# Thickness of a film with (110) faces as a means of setting the mean nearest-neighbour distance of ZnO (zinc blende)

This study identifies, by calculation, the thickness of a film with (110) faces required for the mean nearest-neighbour distance of ZnO (zinc blende) to equal 1.941 Å within 0.001 Å. All runs use PET-OMat-S+D3(BJ) as implemented in UPET 0.3.1. No settings other than 4.9, 6.5, 8.2 and 9.8 Å were included in the calculations.

A first run is performed at 4.9 Å and gives 1.915 Å. Because the first run, performed at the limiting setting, fell short of the target, the search is confined to one side, and 6.5 Å is evaluated next, yielding 1.924 Å. The last step went the right way but stopped short of the target, so 8.2 Å is tried next, returning 1.941 Å. The result agrees with 1.941 Å to within the tolerance, so the search ends here, after three runs in total.